We searched 9 crystals that contain selenium for an effective hole mass of 0.41 mₑ within 0.01 mₑ, calculating one candidate at a time with optB88-vdW in SIESTA. The geometries come from an earlier r2SCAN relaxation. Below are the band gaps of the candidates, as found in earlier calculations.

\begin{tabular}{lrr}
\hline
candidate & structure & band gap (eV) \\
\hline
Mg2CdHgSeS3 & Amm2 & 1.37 \\
Ba4Y2ScInSe10 & Cm & 1.51 \\
Cd3TeSeS & Imm2 & 0.51 \\
Ba4Y2ScSbSe10 & Cm & 1.24 \\
Ba4Y2ScGaSe10 & Cm & 1.19 \\
Zn3TeSeS & Imm2 & 1.20 \\
MgCdHg2SeS3 & Pm & 0.46 \\
Mg3CdSeS3 & Amm2 & 2.13 \\
Ba4Y2ScAlSe10 & Cm & 1.64 \\
\hline
\end{tabular}

The choice is guided by earlier results for crystals that contain selenium: where the band gap is larger, the effective hole mass is mostly larger.

1. First up is Zn3TeSeS: 0.25 mₑ.
2. Below the target, hence Mg2CdHgSeS3 next, whose band gap of 1.37 eV is larger. Result: 0.41 mₑ.

That is within tolerance. This crystal is the one looked for, and the search ends.